The shear modulus of crystals that contain selenium: selecting a candidate with a desired value

The aim here is to identify, among 10 crystals that contain selenium, a crystal whose shear modulus equals 24 GPa within 1 GPa. Candidates are calculated one after another with SevenNet-l3i5+D3(BJ) in SevenNet. The formation energy of each candidate is known from earlier calculations and is listed below.

```
candidate	structure	formation energy (eV/atom)
Sn4SeS7	Pm	-0.51
BiSb3Te4Se2	Pm	-0.21
Zn7HgSe2S6	Cm	-0.72
Mg2ZnHgSe4	Cm	-0.79
Sr4Se3S	Pm-3m	-2.16
Cs2CdSeSO6	R3m	-1.47
In2TeSe	P6_3mc	-0.37
GaIn3Se4	P3m1	-0.48
BaMgTeSe	R3m	-1.45
ZnCd3Te2Se2	P3m1	-0.45
```

For crystals that contain selenium, earlier results suggest that a higher formation energy usually accompanies a lower shear modulus, and the candidates are chosen with this in mind. The first calculation, for Cs2CdSeSO6, gives a shear modulus of 16 GPa. Since the value falls short of the target, the next candidate should have a lower formation energy. The choice falls on Sr4Se3S (-2.16 eV/atom), which gives 24 GPa. Accordingly, this is the crystal that was looked for, and no further candidates need be examined.